## Setting the density of WMoSe4 (Pmma) by biaxial strain in the (100) plane

At which biaxial strain in the (100) plane does the density of WMoSe4 (Pmma) reach 7.88 g/cm³, within 0.02 g/cm³? MACE-MPA-0+D3(BJ) calculations in MACE answer this. Only the settings -2, -1, 0, +1 and +2 % can be computed.

The first run, at 0 %, gives 8.00 g/cm³. The current value is too high, and stretching a crystal usually lowers its density. This points to +2 % as the next setting. It gives 7.78 g/cm³. A straight line through the last two runs reaches the target at about +1.1 %. The nearest available setting, +1 %, gives 7.89 g/cm³. This is within the tolerance, so the search ends.